For Pd (fcc), the share of Pd replaced by Rh is sought that gives a Young's modulus of 266.4 GPa to within 10.0 GPa. Each setting is evaluated with PBEsol in VASP. Runs can be carried out at 0, 25, 50, 75 and 100 %, and at no other settings.

The first run, at 100 %, gives 437.8 GPa. Because the opening run at the extreme end of the range already produced a value above the target, the search could move in one direction only. At 50 % the result was 271.9 GPa. The result is close enough to the target value of 266.4 GPa, so the search ends after two runs.